Among 10 crystals that contain gallium, the task is to find a crystal whose maximum zone-centre phonon frequency without LO shift is 145 cm⁻¹ to within 20 cm⁻¹. The maximum zone-centre phonon frequency without LO shift is calculated with MACE-MPA-0, in MACE, candidate by candidate. The candidates are listed below with their mean atomic mass, which is already known.

| candidate | structure | mean atomic mass (u) |
|---|---|---|
| Al3Ga2AsP4 | R3m | 41.92 |
| AlGaIn6N8 | P3m1 | 56.11 |
| GaAgTeSe | P4/mmm | 96.04 |
| V4GaNi4Si3 | P-43m | 49.38 |
| ScAl4Ga3N8 | Cm | 29.63 |
| Al2Ga3InN6 | P-4m2 | 38.50 |
| AlGa5Sb3As3 | P3m1 | 80.47 |
| GaP | R-3m | 50.35 |
| Ga4SbAs5 | Cm | 77.53 |
| Al2Ga3InN6 | P3m1 | 38.50 |

The choice is guided by earlier results for crystals that contain gallium: where the mean atomic mass is higher, the maximum zone-centre phonon frequency without LO shift is mostly lower.

1. The first candidate is Ga4SbAs5, with a maximum zone-centre phonon frequency without LO shift of 250 cm⁻¹.
2. As the value is above the target, AlGa5Sb3As3 is chosen next for its higher mean atomic mass of 80.47 u. It yields 298 cm⁻¹.
3. The rule of thumb fails for AlGa5Sb3As3, whose result lies further from the target. The mean atomic mass is not the only factor. The search goes on. As the value is above the target, GaAgTeSe is chosen next for its higher mean atomic mass of 96.04 u. It yields 131 cm⁻¹.

That matches the target of 145 cm⁻¹ within the tolerance, so this is the crystal looked for, found after three runs.